The search concerns HfO2 (P4_2/nmc) and asks which strain along [001] under uniaxial stress brings its band gap to 4.594 eV, within 0.004 eV. The answer is obtained from PBEsol calculations in VASP. Calculations are available only at -1.5, 0, +1.5 and +3 %.

The first run, at 0 %, gives 4.585 eV. This is below the target. As a single run does not show which direction to take, a second run is made at +1.5 %. It gives 4.594 eV. This lies within the tolerance, and no further runs are required.